**Matching a chosen band gap within a set of crystals that contain chlorine**

We want to find, among 12 crystals that contain chlorine, one with a band gap of 4.72 eV give or take 0.20 eV. Each candidate is calculated in turn using SIESTA 5.4.2 with PBE.

Earlier calculations give the formation energy of all candidates, collected in the following table.

| candidate | structure | formation energy (eV/atom) |
|---|---|---|
| Rb2BrClO6 | Cm | -0.7718 |
| Ca4BrClF6 | Pm | -3.6345 |
| Cs2AlInBrCl5 | I4mm | -1.8663 |
| Y4Br3ClO4 | I4mm | -3.1312 |
| Ba4ICl3F4 | I4mm | -3.4989 |
| ZrBrCl | P4/nmm | -1.1064 |
| Na2CuBr2Cl | P3m1 | -1.3575 |
| Tl2HCl | P4/mbm | -0.3641 |
| Cu4Br3Cl | Pm-3m | -0.2108 |
| Sb4PClO4 | C2/m | -0.8149 |
| Ca6As3Br2Cl | P31m | -1.7151 |
| Li2HCl | P4/mbm | -0.9611 |

For crystals that contain chlorine, earlier calculations suggest that as formation energy rises, band gap tends to fall. The choice of the next candidate follows this trend.

1. Our first calculation is for Ca4BrClF6, with a result of 5.02 eV.
2. That is too high, so we move to a crystal with a higher formation energy: Ba4ICl3F4, at -3.4989 eV/atom. It gives 5.21 eV.
3. The result for Ba4ICl3F4 moved away from the target, against the rule of thumb, so formation energy is clearly not the only thing that matters. We need to come down, so we try Y4Br3ClO4, whose formation energy of -3.1312 eV/atom is higher. The calculation gives 4.76 eV.

Since the value is within the tolerance, this is the crystal the search was meant to find.